Sought is the shear strain between [11-20] and [1-100] at which WMoN2 (P3m1) has a mean nearest-neighbour distance of 2.1445 Å, within 0.0008 Å. Calculations with PET-MAD-S 1.6 in UPET 0.3.1 are used. Results can be obtained at 0, +1.8, +3.6 and +5.4 % and at no intermediate or additional settings.

The calculation at 0 % yields 2.1504 Å. A result above the target was obtained at the very first setting, which lay at one end of the range. Only one direction was therefore left open, and +1.8 % was run next, giving 2.1461 Å. Not far enough yet. The next run is made further on, at +5.4 %, and gives 2.1377 Å. The target lies between the results at +1.8 % and +5.4 %, so +3.6 % is tried next. It gives 2.1421 Å. The search ends without a match. The results for +1.8 % and +3.6 %, which are adjacent settings, bracket 2.1445 Å, yet both fall outside the tolerance. +1.8 % comes closest, at 2.1461 Å. Linear interpolation places the target at roughly +2.5 %.